Search among 9 crystals that contain phosphorus for a minimum direct gap of 1.07 eV (tolerance 0.04 eV). Each candidate run separately, r2SCAN in VASP.

Volume per atom for each candidate, from earlier calculations:

| candidate | structure | volume per atom (Å³) |
|---|---|---|
| ZnSiP2 | I-42d | 18.86 |
| AlGa2As2P | Cm | 21.93 |
| Rb6SbPTe8 | Amm2 | 43.17 |
| InP | zinc blende | 25.74 |
| InP | R-3m | 25.90 |
| In5AsP4 | I-4m2 | 26.26 |
| BaSrZnP2 | Cmc2_1 | 26.96 |
| Li4PH | I4_1/a | 14.23 |
| Ga4As2PN | I-4 | 18.71 |

For crystals that contain phosphorus, earlier results give a trend: where the volume per atom is larger, the minimum direct gap is mostly smaller. The choice of candidates follows this.

First candidate: In5AsP4. Minimum direct gap: 0.81 eV. To bring the result up, AlGa2As2P is calculated next, with a smaller volume per atom of 21.93 Å³. It gives 1.82 eV. From the last two results, linearly, target at volume per atom ≈ 25.15 Å³. InP (zinc blende) comes closest with 25.74 Å³ and gives 1.04 eV. This crystal fits. No further candidates checked.